We now ask at which biaxial strain in its plane the minimum optical phonon frequency of GaS (single layer) reaches 130.9 cm⁻¹, to within 0.5 cm⁻¹, and we answer this with calculations using PBE in CP2K 2026.2. Here the choice is limited: a run can be performed at 0, +1.2, +2.4 and +3.6 %, and at no other setting.

Starting at 0 %, we obtain 122.2 cm⁻¹. A value that is too low at an end of the range tells us which way to go, since settings exist on one side only. The next step is +2.4 %, and this run gives 130.6 cm⁻¹. This meets the target of 130.9 cm⁻¹ within the tolerance, which brings the search to an end.